At what biaxial strain in the (0001) plane is the band gap of NaS (P6_3/mmc) equal to 1.252 eV, within 0.008 eV? We settle this with PBEsol calculations in Quantum ESPRESSO 7.5. In this set of calculations, runs are possible at 0, +1, +2 and +3 % and nowhere in between.

We start at +1 % and get 1.227 eV. The value is too low, and one run alone does not show the direction, so we add a run at 0 %. Result: 1.183 eV. A linear estimate from the last two points puts the target near +1.6 %, so we run at +2 %, the closest setting, and get 1.267 eV. Neither +1 % nor +2 % gives a result within the tolerance, although the target of 1.252 eV lies between them. Of the two, +2 % comes closest with 1.267 eV. Drawing a straight line between the two results, we would reach the target at about +1.6 %.